### Worked exercise: screening crystals that contain lithium for a given band gap

The exercise asked which of 15 crystals that contain lithium had a band gap of 1.94 eV, within 0.20 eV. The band gap was calculated with PW91 in SIESTA, one candidate at a time. Before these calculations, the crystal structures had been relaxed with PBE. We already had the mean atomic mass for all candidates, as shown in the table.

```
candidate            mean atomic mass (u)
Li2TaNbO6 (R3)                      38.37
Li2HfWO6 (R3)                       47.22
Li2AgAuPd2O4 (Pmm2)                 59.56
Li9Sn4 (P6_3/mmc)                   41.33
LiO (P6_3/mmc)                      11.47
Li2NbBiO6 (R3)                      41.18
LiAlO2 (P4_12_12)                   16.48
LiSb2 (Pa-3)                        83.49
Li2SbOF5 (P3_1)                     27.40
LiNiO2 (R-3m)                       24.41
NaLiNb2Se6 (R32)                    68.96
Li2TaNbO6 (C2/c)                    38.37
Li5CdAg6Sn4 (Fmm2)                  79.32
LiTiNiCu (P4mm)                     44.26
NaLiNb2O6 (R3)                      31.17
```

For crystals that contain lithium, earlier results indicated that a higher mean atomic mass mostly went with a smaller band gap. We used this to choose among the candidates.

A first run was made for LiTiNiCu, giving 0.00 eV.

Since the value was below the target, the search moved to a lower mean atomic mass with LiNiO2, at 24.41 u, which gave 0.00 eV.

The value lay below the target, so the search moved to a lower mean atomic mass. For LiO, with 11.47 u, the calculation gave 1.98 eV.

The result was within the tolerance of the target, which identified this crystal as the one sought.